# Which of the tin-doped crystals has the wanted substitution energy

Aim: among 13 tin-doped crystals, find one with a substitution energy of -0.75 eV, within 0.06 eV. Candidates are calculated one by one with PET-OMAD-S in UPET.

Earlier calculations give the change in volume per atom of each candidate, as listed below.

| candidate | crystal structure | defect | change in volume (%) |
|---|---|---|---|
| TiPdGe | P-62m | Sn-doped, cell of 27 atoms | 2.12 |
| GaIn4As5 | R3m | Sn-doped, cell of 30 atoms | 0.36 |
| SrAg2Si2 | I4/mmm | Sn-doped, cell of 25 atoms | 2.61 |
| AlGa2SbAs2 | Pmn2_1 | Sn-doped, cell of 24 atoms | 0.16 |
| TiAl6Mo | C2/m | Sn-doped, cell of 24 atoms | 1.77 |
| Cu3BiSe4 | I-42m | Sn-doped, cell of 32 atoms | -0.99 |
| Al3Cu | C2/m | Sn-doped, cell of 36 atoms | 2.91 |
| Sb | R-3m | Sn-doped, +1.5% biaxial strain in the (0001) plane, cell of 32 atoms | -0.12 |
| Al2SbAs | R3m | Sn-doped, cell of 28 atoms | 0.21 |
| ZrSi2 | Cmcm | Sn-doped, +1.2% biaxial strain in the (001) plane, cell of 30 atoms | 0.91 |
| Ta3NbC4 | Cmmm | Sn-doped, cell of 32 atoms | 1.10 |
| CoNi3Si8 | Pmmm | Sn-doped, cell of 24 atoms | 3.39 |
| ScTaPb2O6 | Pmm2 | Sn-doped, cell of 40 atoms | 0.01 |

For tin-doped crystals, earlier results link a larger change in volume per atom with a higher substitution energy in most cases. That trend steers the choice of candidate.

Starting with Sn-doped TiPdGe, the result is 0.80 eV. Too high. The next candidate should have a smaller change in volume per atom, so Sn-doped ZrSi2 (0.91 %) is tried. It gives 0.50 eV. Above the target, so the search moves to a smaller change in volume per atom. Sn-doped Sb, with -0.12 %, gives -0.03 eV. That is too high, so next comes a crystal with a smaller change in volume per atom: Sn-doped Cu3BiSe4, at -0.99 %. It gives -0.72 eV. This crystal is the one sought. The search is complete after four runs.